## Picking one of the crystals of four elements by its formation energy

Here we search 17 crystals of four elements for a formation energy of −1.408 eV/atom. The tolerance is 0.070 eV/atom. We calculate one candidate after the other with LDA in CP2K.

First, the mean nearest-neighbour distance of every candidate. Earlier calculations give these values:

```
candidate           mean nearest-neighbour distance (Å)
CaMgSi2O6 (R-3)                                  1.8415
Ga3BSb3N (Cm)                                    2.1166
AlGa3SbN3 (Pmm2)                                 2.0123
Ga3InCu4O8 (P-3m1)                               1.8810
YSc2InN4 (I-4m2)                                 2.2189
GeSn2Te3Se (Cm)                                  2.8153
InAs3Se3S3 (R3m)                                 2.5892
B8Sb3As4N (P3m1)                                 2.0157
Cd2Si2Te3S3 (C2/m)                               2.4724
YScGa2N4 (R-3m)                                  2.1899
AlIn2AsP2 (I-4m2)                                2.4666
Cr2BiIBr2 (Pmm2)                                 2.5655
Sb2As2Te5Se (Cm)                                 2.7270
ScCuAsCl (R3m)                                   2.4215
GaIn2Bi2P (I-4m2)                                2.6441
GaIn3As3P (Pmm2)                                 2.4983
Na3In2CoO6 (C2/m)                                2.0688
```

Among crystals of four elements, a larger mean nearest-neighbour distance mostly goes with a higher formation energy, according to earlier results. That helps us pick the next candidate.

First candidate: B8Sb3As4N. Its formation energy is 0.304 eV/atom. The result is too high. We move to a smaller mean nearest-neighbour distance and take CaMgSi2O6 (1.8415 Å). It gives −3.063 eV/atom. Using a straight line through the last two results, we aim for a mean nearest-neighbour distance near 1.9271 Å. The best match left is Ga3InCu4O8, at 1.8810 Å. It gives −1.435 eV/atom. That is close enough to −1.408 eV/atom. This crystal is the one we wanted.